Using PBE in VASP 6.6.1, we search for the strain along [100] under uniaxial stress at which the volume per atom of AlGaInN3 (Cm) equals 12.706 Å³ within 0.009 Å³. At present, runs can be done only at 0, +1, +2 and +3 %.

The first result, at +1 %, is 12.762 Å³. The value so far is too high. Since stretching a crystal usually gives it more volume, the next run used 0 %, which gave 12.700 Å³. This is within tolerance of the target, so the search ends.